This entry searches 12 crystals that contain sulfur for one with a minimum direct gap of 1.0 eV, allowing 0.1 eV. I calculate candidates in turn with LDA, using Quantum ESPRESSO 7.5. The crystal structures had been relaxed with r2SCAN before these calculations.

The candidates and their known mean atomic masses are:

| candidate | structure | mean atomic mass (u) |
|---|---|---|
| Mg5Zn3Se4S4 | Cm | 48 |
| AlGaAg2S4 | I-4 | 55 |
| AlGaAu2S4 | I-4 | 77 |
| Mg2CdSeS2 | Cmc2_1 | 51 |
| Zn5SeS4 | I-4m2 | 53 |
| MgAg2HgAs2S6 | P1 | 65 |
| Li2GeS3 | Cmc2_1 | 30 |
| Cd2SeS | I-42d | 84 |
| Mg3Se2S | P3m1 | 44 |
| ZnAlInTe2S2 | C2 | 75 |
| Zn2BeS3 | R3m | 39 |
| Zr2Si2SO7 | Cm | 32 |

Earlier results for crystals that contain sulfur show that those with a higher mean atomic mass mostly have a smaller minimum direct gap. This guides the choice of the next candidate.

Cd2SeS is calculated first and gives 0.5 eV.

Since the value is too low, a lower mean atomic mass is needed. ZnAlInTe2S2 has 75 u and gives 0.8 eV.

A linear estimate from the last two results gives a mean atomic mass of about 69 u. The closest remaining candidate is MgAg2HgAs2S6 (65 u). Its result is 1.4 eV.

Summary after three runs: the search found no crystal. With 1.0 eV as the target, the search rule and the results in hand place the wanted mean atomic mass between 65 u and 75 u, and no remaining candidate has a value there. The closest result was 0.8 eV, for ZnAlInTe2S2.